Let us find the biaxial strain in the (010) plane at which TiW (Cmmm) reaches a density of 12.066 g/cm³, to within 0.010 g/cm³. We try settings one at a time, calculating each with MACE at the MACE-MPA-0 level. For this exercise, a calculation can be done at -0.8, 0, +0.8 and +1.6 %, but not in between or beyond these values.

Our first try is at +1.6 %, and it comes out at 11.789 g/cm³.

So far the result is too low. Here it helps that stretching a crystal usually lowers its density. Following that, we move to 0 %, which gives 11.970 g/cm³.

A straight line through the last two runs reaches the target at about -0.85 %. The nearest available setting is -0.8 %, and it gives 12.062 g/cm³.

That is close enough to the target of 12.066 g/cm³, and we can stop.